Using UPET 0.3.1 with PET-OMat-S, candidates from 10 crystals that contain carbon are calculated one by one until the elastic constant C33 matches 112.2 GPa within 20.0 GPa.

Earlier calculations give the formation energy of each candidate, listed in the table below.

```
candidate   structure  formation energy (eV/atom)
Ti2VCN2          I4mm                       -1.26
Y3Ti3Al2C2       P4mm                       -0.37
SiGe2Sn3C2       P3m1                        0.50
Si5Sn3C4         P3m1                        0.53
In2TeC            R3m                        0.47
Al2CS            P3m1                       -0.47
HfV2CN2        I4/mmm                       -0.94
Ta2Nb3CN4      I4/mmm                       -0.88
Hf2Ti2C3N        R-3m                       -1.17
ScTiInC         P-6m2                       -0.63
```

Earlier results for crystals that contain carbon show that those with a higher formation energy mostly have a lower elastic constant C33, and this guides the choice.

We start with HfV2CN2. Its elastic constant C33 comes out as 557.3 GPa. That is too high, so the next candidate should have a higher formation energy: Si5Sn3C4, with 0.53 eV/atom. It gives 112.7 GPa. That is within the tolerance, so this crystal is the answer, found after two runs.